PET-MAD-S 1.6+D3(BJ) calculations in UPET 0.3.1 locate the biaxial strain in the (0001) plane that gives BaZrSi3O9 (P-6c2) a volume per atom of 13.965 Å³, within 0.030 Å³. We can run calculations only at -4.5, -3, -1.5 and 0 %.

We start at 0 % and obtain 14.182 Å³. The current result is too high, and stretching a crystal usually gives it more volume. The search therefore tries -3 % next and obtains 13.717 Å³. A straight line through the last two runs reaches the target at about -1.4 %. The nearest available setting is -1.5 %, which gives 13.950 Å³. This is close enough to 13.965 Å³ to meet the tolerance, so no further runs follow.